**The minimum direct gap of ZnCd2PbSe4 (P3m1) as a function of pressure**

Target: a minimum direct gap of 1.058 eV for ZnCd2PbSe4 (P3m1), within 0.005 eV. Setting: pressure. Method: PBE in VASP 6.6.1. Calculations are available only at 0, 1.5, 3, 4.5 and 6 GPa.

The search begins at 0 GPa, with a result of 0.953 eV. The search began at an end of the available settings. That result falls short of the target. The next candidate is 3 GPa, on the only side left. It yields 1.037 eV. The last step went the right way but not far enough. The next run, at 4.5 GPa, gives 1.060 eV. This value is close enough to 1.058 eV. The search is complete after three runs. Interpolated, the setting for exactly 1.058 eV is about 4.37 GPa.

A full list of the runs, in order, is given below.

| pressure (GPa) | minimum direct gap (eV) |
|---|---|
| 0 | 0.953 |
| 3 | 1.037 |
| 4.5 | 1.060 |